The minimum direct gap of GaAlN2 (P-4m2) is to be brought to 2.74 eV, within 0.01 eV. The required biaxial strain in the (001) plane is found by runs with PBE, done in VASP. The runs are limited to -2, -1, 0, +1 and +2 %.

The starting point is 0 %. There, 2.65 eV is found. The value is too low. Which way to go cannot be told from one run. A second run at +1 % gives 2.61 eV. A straight line through the last two runs reaches the target at about −2.3 %. The nearest available setting is −2 %. It gives 2.74 eV. The target of 2.74 eV is therefore reached within the tolerance. The search stops here.